The aim is to find the share of Te replaced by Se at which the formation energy of ZnCu2GeTe4 (I-4) reaches -0.344 eV/atom, within 0.009 eV/atom. Calculations with HSE06 in the unnamed plane-wave code answer this. Runs were possible only at the settings 0, 25, 50, 75 and 100 %.

The starting point is 75 %. It gives -0.438 eV/atom. The result is below the target. With only one point, the direction is unknown. A run at 100 % gives -0.498 eV/atom. A straight line through the last two runs reaches the target at about 36 %. The nearest available setting is 25 %. It gives -0.346 eV/atom. The result falls within the tolerance. In total, the search took three runs.